**How the uniaxial strain along x can bring CdI2 (CdI2 type) to a wanted pressure**

Using the unnamed code with PBE+D3(BJ), runs at several settings were made to find the uniaxial strain along x at which the pressure of CdI2 (CdI2 type) is -0.34 GPa, within 0.04 GPa. Only the settings -2, -1.5, -1, -0.5, +0.5, +1, +1.5, +2 and +2.5 % were available for the runs.

The search begins at -2 %, where the result is 0.47 GPa. It is known that stretching a crystal lowers the pressure in it. As the current value was too high, this pointed towards +0.5 %, and that run returned -0.11 GPa. The last two runs give a straight line that meets the target at roughly +1.49 %, and the run at the closest available setting, +1.5 %, gives -0.31 GPa. This value is sufficiently close to the target, and so no further runs were needed.